For BiSBr (Pnma), we ask which biaxial strain in the (010) plane gives a density of 6.226 g/cm³, with a tolerance of 0.020 g/cm³, and answer it with r2SCAN+D3(BJ) runs in VASP 6.6.1. Runs can be performed at 0, +1.2, +2.4 and +3.6 %, but not at any intermediate setting.

A first run at 0 % gives 6.469 g/cm³. So far the value is too high. We know that stretching a crystal usually lowers its density, so the search continues with +2.4 % and obtains 6.231 g/cm³. That result meets the target of 6.226 g/cm³ within the tolerance, and we stop after two runs.